**Screening single layers for a particular work function**

Calculations with PBEsol in Quantum ESPRESSO 7.5 are used to identify which of 10 single layers reaches a work function of 5.6 eV, within 0.1 eV. The candidates are treated one at a time. Each candidate's mean nearest-neighbour distance is known from earlier work of this kind and is shown in the following table.

\begin{tabular}{lr}
\hline
candidate & mean nearest-neighbour distance (Å) \\
\hline
Zr2TiVSe8 & 2.5494 \\
VSeS & 2.3755 \\
Ti2MoS6 & 2.3923 \\
TaNbSn4Se12 & 2.6251 \\
GaP & 2.4534 \\
Cd2FeO6 & 1.9110 \\
NbSnS4 & 2.4923 \\
NbWTe2S2 & 2.5175 \\
MnFeP2O6 & 1.6821 \\
TiWTe4 & 2.7294 \\
\hline
\end{tabular}

Earlier results for single layers show that those with a larger mean nearest-neighbour distance mostly have a smaller work function, and this guides the choice among the candidates.

1. Calculated first, Zr2TiVSe8 has a work function of 5.4 eV.
2. The result falls short of the target, and the search turns to a smaller mean nearest-neighbour distance. The choice is GaP, at 2.4534 Å, which yields 5.6 eV.

With this value close to 5.6 eV, the search has found its crystal after two runs.